To find which of 9 crystals of two elements reaches a band gap of 1.5 eV within 0.2 eV, the candidates are calculated one by one with LDA in ABINIT. Relaxed structures were taken from a prior step with PBEsol.

The mean atomic mass is already known for every candidate and is listed below.

```
candidate           mean atomic mass (u)
BaO (rock salt)                     76.7
NiS (P4_2/mmc)                      45.4
AlN (rock salt)                     20.5
TiO2 (P6_3/mmc)                     26.6
ZrRh (CsCl type)                    97.1
GeSn (zinc blende)                  95.7
SnO2 (I4_1/amd)                     50.2
AlCu (P2_13)                        45.3
NaN3 (R-3m)                         16.3
```

As earlier results for crystals of two elements show, those with a higher mean atomic mass tend to have a smaller band gap, which serves as a guide in choosing candidates.

For TiO2, the first candidate, the band gap comes out as 3.3 eV. With the value too high, SnO2 follows, having a higher mean atomic mass of 50.2 u. It gives 1.4 eV. The tolerance is satisfied, which identifies this crystal as the one the search was looking for.